The task is to find a crystal with a formation energy of -0.171 eV/atom, within 0.040 eV/atom, among 14 crystals that contain tantalum. The formation energy of each candidate is computed separately with PBEsol in the unnamed code.

Earlier calculations give the following values of mean nearest-neighbour distance for the candidates.

\begin{tabular}{lr}
\hline
candidate & mean nearest-neighbour distance (Å) \\
\hline
Ti2TaNbW4 (P2/m) & 2.731 \\
Ta8Pt (I4/mmm) & 2.814 \\
HfTa2Nb2C5 (Cm) & 2.222 \\
LaTa2CuO7 (I-4m2) & 2.014 \\
Ta3Sn (Pm-3n) & 2.708 \\
TaPt6Mo (P-6m2) & 2.722 \\
ZrTaC2 (I4\_1/amd) & 2.248 \\
TaCo2N3 (C2/m) & 2.018 \\
TiTa2CN2 (Pm) & 2.080 \\
Ta6Fe7 (R-3m) & 2.541 \\
TaNi6Si4 (P-6m2) & 2.278 \\
Ta5Si3 (P6\_3/mcm) & 2.589 \\
TaNbPd2 (Pccm) & 2.683 \\
TaC (P-62m) & 2.155 \\
\hline
\end{tabular}

The choice is guided by a trend seen in earlier results for crystals that contain tantalum: a larger mean nearest-neighbour distance mostly comes with a higher formation energy. We begin with Ta6Fe7 and obtain -0.245 eV/atom. The result falls short of the target. We therefore choose Ta5Si3, whose mean nearest-neighbour distance is larger (2.589 Å), and obtain -0.559 eV/atom. Contrary to the expected trend, Ta5Si3 lies further from the target. The mean nearest-neighbour distance alone does not decide the outcome, and we proceed. Since the value lies below the target, TaPt6Mo is chosen for its larger mean nearest-neighbour distance of 2.722 Å. Its result is -0.492 eV/atom. This is too low, so a crystal with a larger mean nearest-neighbour distance is tried next: Ta8Pt, whose mean nearest-neighbour distance is 2.814 Å. It gives -0.196 eV/atom. This crystal is the one sought, and the search ends.